Among 9 crystals that contain aluminium, we look for one whose transverse speed of sound comes to 3.55 km/s, with a tolerance of 0.07 km/s. We compute the transverse speed of sound candidate by candidate, using PET-OMAD-S in UPET 0.3.1. From earlier calculations, I already know the mean nearest-neighbour distance of every candidate:

| candidate | structure | mean nearest-neighbour distance (Å) |
|---|---|---|
| AlGaIn2Sb2As2 | Cm | 2.5691 |
| Al6As5N | P31m | 2.2246 |
| Sc3AlInN5 | Cm | 2.1580 |
| YSc2AlN4 | Pm | 2.0315 |
| Al2InBiAs2 | P3m1 | 2.5589 |
| AlCuO2 | P6_3/mmc | 1.8667 |
| AlCuIr | Imma | 2.4475 |
| BaSrAl8 | C2/m | 2.8051 |
| AlGaIn4As6 | Cm | 2.5166 |

Earlier results show a trend for crystals that contain aluminium. When their mean nearest-neighbour distance is larger, their transverse speed of sound is mostly lower, so I let this guide the choice.

The search opens with Al2InBiAs2, which gives 1.90 km/s.

The value falls short of the target. We therefore try YSc2AlN4, which has a smaller mean nearest-neighbour distance of 2.0315 Å, and obtain 3.54 km/s.

This matches 3.55 km/s within the tolerance, so the search ends here after two runs.